## Finding the share of As replaced by Sb that gives Al2Ga3As4P (Cm) the wanted lattice parameter c

For Al2Ga3As4P (Cm), the task is to tune the share of As replaced by Sb until the lattice parameter c is 5.68 Å to within 0.02 Å. The calculations were done with PET-OMat-S in UPET. The calculations can only be done at 0, 25, 50, 75 and 100 %. Any answer has to come from that set.

Starting at 100 %, the result is 6.06 Å.

That first value was too high, and because it came from the setting at the edge of the range, there's just one direction left to try. 50 % came next and gave 5.89 Å.

That was a step in the right direction but too small. At 25 %, further on, the result is 5.79 Å.

That moved the right way but not far enough, so the next run is further on, at 0 %. It gives 5.69 Å.

That meets the target: 0 % gives 5.69 Å, against 5.68 Å, after four runs.